The question to be answered is at which biaxial strain in the (001) plane the maximum zone-centre phonon frequency without LO shift of NbC (rock salt) reaches 629.1 cm⁻¹, within 4.0 cm⁻¹. It is answered by calculations with LDA in VASP 6.6.1. The settings at which a calculation may be performed are restricted to -2.4, -1.6, -0.8 and 0 %.

First, the calculation is carried out at 0 %. The result is 551.6 cm⁻¹. A result that is too low was obtained at the extreme setting used first. Hence only the settings on the remaining side need be considered. With -1.6 %, the value 604.9 cm⁻¹ is found. The linear estimate from the last two runs is about -2.33 %. Since -2.4 % is the nearest available setting, it is chosen, and it gives 631.6 cm⁻¹. The target of 629.1 cm⁻¹ is thus met within the tolerance, and the search is complete after three runs.